# Locating a chosen maximum zone-centre phonon frequency without LO shift among crystals that contain beryllium

We ask which of 14 crystals that contain beryllium has a maximum zone-centre phonon frequency without LO shift of 1053 cm⁻¹, within 8 cm⁻¹. We compute the maximum zone-centre phonon frequency without LO shift for one candidate at a time with PET-OMat-S+D3(BJ) in UPET. The following table lists the bulk modulus of every candidate from earlier calculations.

| candidate | structure | bulk modulus (GPa) |
|---|---|---|
| NaBeBi | P6_3/mmc | 35.28 |
| Zn2BeSe2S | Imm2 | 72.70 |
| BeCd2Te2Se | P3m1 | 47.74 |
| Be2PI | P3m1 | 42.02 |
| Zn2BeS3 | P3m1 | 81.62 |
| BeCd5SeS5 | Cm | 59.95 |
| Be3HgSeS3 | P3m1 | 78.52 |
| ZnBeTeSe | P3m1 | 62.07 |
| MgZn3Be2Se6 | P31m | 65.18 |
| Zn2BeSeS2 | P3m1 | 75.44 |
| Zn3BeSeS3 | R3m | 77.14 |
| Be2BiI | P3m1 | 24.65 |
| ZnBe3Te2S2 | R3m | 71.67 |
| BeWO4 | F-43m | 83.82 |

Among crystals that contain beryllium, those with a higher bulk modulus mostly have a higher maximum zone-centre phonon frequency without LO shift, according to earlier results. The search uses this trend.

1. The first candidate is MgZn3Be2Se6. Its maximum zone-centre phonon frequency without LO shift comes out as 500 cm⁻¹.
2. This falls short of the target. The next candidate has a higher bulk modulus. We choose BeWO4, with 83.82 GPa, which yields 1050 cm⁻¹.

With this result inside the tolerance, the search identifies this crystal and stops.